We want the biaxial strain in the (0001) plane at which HfTiSi2C4 (P3m1) has a strain normal to the plane of -0.7 %, within 0.2 %. To find it, runs are made with vdW-DF-cx in VASP. Calculations can be run only at the following settings: -3, -1.5, +1.5 and +3 %.

The search starts at +3 %. The result there is -1.7 %. The value so far is too low. Since a crystal that is stretched in a plane usually gets thinner across it, the next setting to try is -1.5 %, which gives 0.8 %.

From the last two runs, a linear estimate places the target near +1.2 %. The run at +1.5 %, the nearest available, yields -0.8 %. The result falls within the tolerance, so no further runs are needed. In all, three runs were made.

Below, the runs just described are listed in the order in which they took place.

| strain (%) | normal strain (%) |
|---|---|
| 3 | -1.7 |
| -1.5 | 0.8 |
| 1.5 | -0.8 |